Choice of a crystal among crystals that contain manganese by maximum lasting d-shell moment

The task is to find, among 14 crystals that contain manganese, one with a maximum lasting d-shell moment of 2.3 μB within 0.1 μB. Candidates are calculated one by one with PBEsol+DMFT in w2dynamics. All structures come from an earlier relaxation with PBEsol. The calculations assume a paramagnet at 600 K.

The maximum instantaneous d-shell moment of each candidate is known from earlier calculations and is listed below.

```
candidate      structure  max. instantaneous moment of a d shell (μB)
MnCo2Sn          Heusler                                        3.670
Mn4Co3Pt          P4/mmm                                        3.694
Mn3Ge2Sn          P6/mmm                                        2.529
MnTe         zinc blende                                        4.306
MnInNiRh            Pmmm                                        3.935
MnAl              P4/mmm                                        2.753
MnFe3Co2           P-3m1                                        2.721
Mn4Co2SiSn         P-4m2                                        3.331
MnIr              P4/mmm                                        2.631
MnCo              P4/mmm                                        2.257
Mn3Fe6SiGe2         Immm                                        3.090
MnN               I4/mmm                                        3.540
MnPtGe          P6_3/mmc                                        3.592
MnCoF6               R-3                                        3.076
```

Earlier results for crystals that contain manganese show that those with a larger maximum instantaneous d-shell moment mostly have a larger maximum lasting d-shell moment. This guides the choice among the candidates.

1. First comes MnIr. Its maximum lasting d-shell moment is 1.8 μB.
2. The result is too low. A crystal with a larger maximum instantaneous d-shell moment follows, Mn3Fe6SiGe2 at 3.090 μB, and gives 2.8 μB.
3. Drawing a straight line through the last two results gives a maximum instantaneous d-shell moment of about 2.860 μB. MnAl, with 2.753 μB, lies nearest and yields 2.3 μB.

This crystal meets the target of 2.3 μB within the tolerance and is the one that was looked for.